### Finding the biaxial strain in the (001) plane that gives ZrI4 (P-43m) a chosen volume per atom

We want the biaxial strain in the (001) plane that brings the volume per atom of ZrI4 (P-43m) to 44.4 Å³. A deviation of up to 0.1 Å³ is accepted. The runs use CHGNet 0.3.0+D3(BJ), in the chgnet package. Only a fixed set of settings is allowed: -2, -1, 0, +1 and +2 %.

A first calculation at 0 % gives 45.0 Å³. So far the value is too high. Since stretching a crystal usually gives it more volume, the search moves to −1 %. The result is 44.8 Å³. Fit a straight line to the last two points. It meets the target at about −3.0 %. So the next run is at −2 %, the nearest setting, and gives 44.4 Å³. The target is met, so the search finishes.